The question was which of 13 crystals that contain sulfur would reach a minimum direct gap of 2.130 eV, to within 0.080 eV. To answer it, the minimum direct gap was calculated for one candidate after another with rev-vdW-DF2, using VASP. Before these calculations, all structures had been relaxed with PBEsol.

The mean atomic mass of each candidate was already known and is listed in the following table.

| candidate | structure | mean atomic mass (u) |
|---|---|---|
| Nb2S5 | Pmmn | 49.44 |
| K2Hg3Ge2S8 | C2 | 72.11 |
| Li2HgSnSe3S | Cm | 75.27 |
| Ge3TeSeS | Cm | 76.09 |
| In2TeS | Pmn2_1 | 97.32 |
| LiAlS2 | P3m1 | 24.51 |
| Pb2SeS | R-3m | 131.36 |
| In2S3 | Cc | 65.16 |
| Li2H6SeSO10 | P1 | 14.55 |
| K2Hg3Pb2S8 | C2 | 90.06 |
| ZnPbS2 | R3m | 84.17 |
| Ga2S3 | Cc | 47.13 |
| Pb6Te3Se2S | P3m1 | 151.33 |

Since earlier results for crystals that contain sulfur mostly paired a higher mean atomic mass with a smaller minimum direct gap, this was used to decide which candidate to try. The first candidate was Li2HgSnSe3S, with a calculated minimum direct gap of 0.893 eV. The value was too low. The next candidate therefore had a lower mean atomic mass: LiAlS2, with 24.51 u, which gave 1.516 eV. Since the result was below the target, I moved to a lower mean atomic mass and took Li2H6SeSO10 (14.55 u). This gave 4.056 eV. The search was stopped because no untried candidate had a mean atomic mass between 14.55 u and 24.51 u, which was the range where the results and the search rule placed the wanted crystal. The nearest value found was 1.516 eV, for LiAlS2.